Which of 12 crystals that contain aluminium has a band gap of 5.397 eV, within 0.200 eV? Candidates are calculated one at a time with LDA in CP2K 2026.2. Before these calculations, all crystal structures had been relaxed with r2SCAN. Already available for every candidate is the mean atomic mass, listed here.

```
candidate             mean atomic mass (u)
Sc2AlIn3N6 (C2/m)                    45.45
AlHO2 (Pa-3)                         15.00
Mg4ScAlO7 (P6_3/mmc)                 21.63
ZnAlGaO4 (Imma)                      32.30
Sc3AlN4 (C2/m)                       27.23
Sc2AlIn2N5 (C2/m)                    41.66
YScAl2N4 (P4/mmm)                    30.48
AlGaO3 (R3c)                         28.94
AlGa2In2Sb5 (C222_1)                100.49
Al2Ga3InSb6 (Cm)                     92.38
AlGa2Ag3O6 (C2/m)                    48.84
AlGaCu2O4 (Imm2)                     35.97
```

Among crystals that contain aluminium, a higher mean atomic mass has mostly gone with a smaller band gap in earlier results, so the choice is made with that in mind.

A first calculation on Al2Ga3InSb6 returns 0.000 eV. The result lies below the target, so the search moves to a lower mean atomic mass. AlHO2, at 15.00 u, gives 5.464 eV. Found it. This crystal meets the tolerance after two runs.